Search over biaxial strain in the (001) plane for a target density of Zr2HfTi3N6 (C2/m)

For Zr2HfTi3N6 (C2/m), the biaxial strain in the (001) plane is sought at which the density equals 7.482 g/cm³ to within 0.007 g/cm³. The runs were made in UPET with PET-OMat-S. The choice of setting is confined to -1.5, -1, -0.5 and 0 %, as runs cannot be performed anywhere else.

A first run was made at 0 %, giving 7.441 g/cm³.

With the value so far being too low, the search is moved towards −1 %, because stretching a crystal usually lowers its density. This run gives 7.532 g/cm³.

A straight line through the last two runs reaches the target at about −0.45 %. The nearest available setting, −0.5 %, was run next and gave 7.486 g/cm³.

The value is accepted, since it falls within the tolerance of the target. The search ends after three runs.